Target: a maximum gap near the Fermi level of 0.93 eV, within 0.20 eV, among 14 point defects in crystals that contain zirconium. Candidates are calculated sequentially with PBEsol in Quantum ESPRESSO. Values of change in volume per atom from earlier calculations are available for all candidates:

| candidate | crystal structure | defect | change in volume (%) |
|---|---|---|---|
| Zr3Ge3N8 | R3 | Hf-doped, cell of 28 atoms | -0.16 |
| Cs2ZrI6 | Fm-3m | 25% Ba | -0.84 |
| Zr2TiPb3O9 | Pm | 5.56% P | 5.55 |
| ZrVF6 | Fm-3m | La-doped, cell of 32 atoms | 4.45 |
| ZrO2 | P4_2/nmc | Bi-doped, cell of 24 atoms | 3.22 |
| ZrSO | P2_13 | Sb-doped, cell of 24 atoms | 2.28 |
| ZrTi2Pb3O9 | Pm | In-doped, cell of 30 atoms | 3.76 |
| ZrHf3O8 | Pmm2 | Y-doped, cell of 24 atoms | 2.39 |
| ZrHf2TiO8 | I-4 | Si-doped, cell of 48 atoms | -1.33 |
| ZrTiPb2O6 | P4mm | Sb-doped, cell of 30 atoms | 0.46 |
| ZrNiSn | half-Heusler | 25% Cu | 1.09 |
| Rb2Zr3OF12 | R-3m | Tl-doped, cell of 36 atoms | -0.19 |
| Sr2ZrTiO6 | I4/m | P-doped, cell of 40 atoms | 4.19 |
| ZrTiO4 | I-4m2 | Bi-doped, −1% biaxial strain in the (001) plane, cell of 30 atoms | 3.81 |

Earlier results for point defects in crystals that contain zirconium show that those with a larger change in volume per atom mostly have a smaller maximum gap near the Fermi level, and this guides the choice of the next candidate. First, Zr2TiPb3O9 with 5.56% P is calculated, giving 0.20 eV. The result lies below the target. We therefore move to a smaller change in volume per atom and try La-doped ZrVF6 (4.45 %), which gives 0.98 eV. This crystal meets the target of 0.93 eV, which concludes the search after two runs.